To locate the pressure that brings the volume per atom of Pt3Sn (Cu3Au type) to 16.058 Å³ (tolerance 0.030 Å³), we carried out a series of r2SCAN calculations with GPAW. Calculations are available only at the following settings: 0, 2, 4, 6 and 8 GPa.

The first setting, 0 GPa, gives a value of 16.391 Å³. Because pressure lowers the volume per atom, a value that is too high indicates on which side the target lies. The next run was therefore made at 4 GPa and yielded 16.107 Å³.

Continuing in the same direction, the calculation at 8 GPa gives 15.852 Å³. The results at 4 GPa and 8 GPa bracket the target. A run at the intermediate setting 6 GPa gives 15.976 Å³. Neither 4 GPa nor 6 GPa, although adjacent and bracketing the target of 16.058 Å³, yields a result within the tolerance. The closest is obtained with 4 GPa, at 16.107 Å³. A linear estimate between the two results gives about 4.7 GPa for the point at which the target would be met.